At which share of Se replaced by S does the mean nearest-neighbour distance of WMoSe4 (P-6m2) reach 2.45 Å, within 0.01 Å? This is answered by calculations with GFN1-xTB in tblite. The possible settings for a run are limited to 0, 25, 50 and 75 %, so the answer has to be found among these values.

The first run, at 0 %, gives 2.55 Å. The value obtained at the extreme setting used first is too high. This leaves only the settings on one side to be examined, beginning with 50 %, for which the calculation gives 2.48 Å. The last two runs, joined by a straight line, point to roughly 71 %. The closest setting that can be used is 75 %, and it yields 2.45 Å. This value satisfies the tolerance, so the protocol stops at this point.